## Screening crystals of space group Cmcm that contain nitrogen for a target value of transverse speed of sound

The question here is which of 11 crystals of space group Cmcm that contain nitrogen has a transverse speed of sound of 4.688 km/s, within 0.090 km/s. The transverse speed of sound is calculated with PET-OMat-S in UPET, for one candidate at a time. What is known in advance is the mean atomic mass of each candidate, set out below.

| candidate | mean atomic mass (u) |
|---|---|
| Fe3GeN | 51 |
| Nb3GeN | 73 |
| ScHf3N | 119 |
| Hf3CN2 | 96 |
| Ta3GeN | 126 |
| Ti3CN2 | 31 |
| ScZr3N | 67 |
| ScZrHf2N | 101 |
| YSc3InN5 | 41 |
| HfTi2AlN | 63 |
| Zr3BiN | 99 |

Earlier results for crystals of space group Cmcm that contain nitrogen show that those with a higher mean atomic mass mostly have a lower transverse speed of sound. This guides the choice among the candidates. We begin with HfTi2AlN, for which the calculation gives 3.687 km/s. The value is below the target, and the next candidate is therefore Ti3CN2, whose mean atomic mass of 31 u is lower. Its result is 5.902 km/s. Taking the last two results as lying on a straight line, one expects the target near a mean atomic mass of 49 u. We therefore calculate Fe3GeN, whose mean atomic mass of 51 u is the closest left, and obtain 2.795 km/s. Joining the last two results by a straight line suggests a mean atomic mass of about 39 u for the target. Among the crystals not yet calculated, YSc3InN5, with 41 u, lies nearest, and its result is 4.654 km/s. With this value inside the tolerance, the crystal in question has been found.